We determine the biaxial strain in the (110) plane at which the minimum direct gap of Li2O (antifluorite) reaches 5.00 eV, within 0.03 eV, using PBEsol calculations in Quantum ESPRESSO 7.5. Calculations are available only at 0, +1.2, +2.4 and +3.6 %.

The first run, at +3.6 %, gives 4.83 eV.

Starting from an extreme setting, the first run fell short of the target. With one side of the range excluded, +1.2 % was chosen next and gave 5.18 eV.

A straight line through the two most recent points meets the target near +2.4 %. The run at +2.4 %, the nearest possible setting, yields 5.01 eV.

The result meets the target of 5.00 eV within the tolerance, ending the search after three runs.